## The surface energy of films that contain magnesium: a screening for a specified value

This search aims to identify, among 14 films that contain magnesium, one whose surface energy equals 1.327 J/m² within 0.040 J/m². The surface energy of each candidate is computed individually with SevenNet-0+D3(BJ) in SevenNet 0.13.0.

The table below lists the mean nearest-neighbour distance of each candidate, as obtained in earlier calculations.

```
candidate         crystal structure    film  mean nearest-neighbour distance (Å)
MgZn2O3(100)                 Cmc2_1   4.9 Å                               1.9135
MgZnO2(11-20)                  P3m1   6.5 Å                               1.9225
Mg2ZnCdS4(11-20)               P3m1  10.1 Å                               2.3840
MgSiO3(001)                    C2/m  16.7 Å                               1.7005
MgHgTe2(11-20)                  R3m   4.6 Å                               2.7471
MgSnN2(11-20)                  P3m1   8.6 Å                               2.0269
MgO(001)                  rock salt  10.4 Å                               2.0976
MgSe(110)               zinc blende  10.5 Å                               2.5281
MgCdS2(11-20)                   R3m   8.1 Å                               2.4256
Mg6SiGe2(100)                  Immm   9.1 Å                               2.7122
MgSiN2(11-20)                  P3m1   4.7 Å                               1.7714
MgZr2O5(001)                   Cmcm  10.4 Å                               1.9886
Mg2As2O7(110)                  C2/m   5.1 Å                               1.7671
MgSnO3(11-20)                   R-3  10.6 Å                               2.0233
```

The choice of the next candidate is guided by earlier results for films that contain magnesium, in which a larger mean nearest-neighbour distance is mostly accompanied by a lower surface energy.

1. The first calculation concerns MgZnO2(11-20). Its surface energy comes out at 1.443 J/m².
2. The result lies above the target. Moving to a larger mean nearest-neighbour distance, the next candidate is MgSnO3(11-20) (2.0233 Å), which gives 1.741 J/m².
3. The value for MgSnO3(11-20) lies further from the target than before, although the rule of thumb suggested otherwise. Factors other than the mean nearest-neighbour distance therefore play a role. The search is continued. Since the value exceeds the target, the next candidate should have a larger mean nearest-neighbour distance. The calculation for Mg2ZnCdS4(11-20), whose mean nearest-neighbour distance is 2.3840 Å, gives 0.707 J/m².
4. On a linear estimate from the last two results, the target corresponds to a mean nearest-neighbour distance of about 2.1677 Å. The nearest remaining candidate is MgO(001), with 2.0976 Å. It gives 1.312 J/m².

This crystal is therefore the one sought, and the search ends here.